To establish the strain along [111] under uniaxial stress at which the uniaxial stress of Ni (fcc) equaled 5.08 GPa to within 0.50 GPa, a series of PBEsol calculations was run in VASP. Only the settings -1.5, -0.75, +0.75 and +1.5 % were available for the calculations.

The first run, at -1.5 %, gave -5.48 GPa.

The next step followed from the fact that more stretching needs more tensile stress. Given that the value so far was too low, -0.75 % was evaluated and produced -2.69 GPa.

A linear estimate based on the last two runs gave about +1.34 %, and the next calculation was made at the nearest setting, +1.5 %. It gave 5.13 GPa.

With this value within the tolerance, the search ended.